Which of these 8 crystals of space group Fm-3m has a static permittivity of 22.7, within 0.8? We find out by calculating one candidate after another with r2SCAN+D3(BJ) in the unnamed plane-wave code.

Here is the band gap of each candidate, known from earlier calculations:

```
candidate  band gap (eV)
Ba2LaSbO6          4.959
K2MgZnF6           6.612
Sr2ZrPdO6          1.767
Ba2YSbO6           4.864
Sr2SiGeO6          2.226
Ba2ZrPdO6          1.498
Ba2LuSbO6          4.508
Cs2SiF6            8.203
```

For crystals of space group Fm-3m, earlier results point one way: a larger band gap mostly comes with a lower static permittivity. The choice of candidate follows this.

The first run, for Ba2LuSbO6, gives 19.6.

Too low. So next a crystal with a smaller band gap: Sr2SiGeO6, whose band gap is 2.226 eV. It gives 18.4.

That is further off, although the band gap of Sr2SiGeO6 pointed the other way. So the band gap is only a guide. The search continues. Since that is too low, we pick a crystal with a smaller band gap, namely Ba2ZrPdO6 at 1.498 eV. It gives 22.9.

That fits, so the search stops with this crystal after three runs.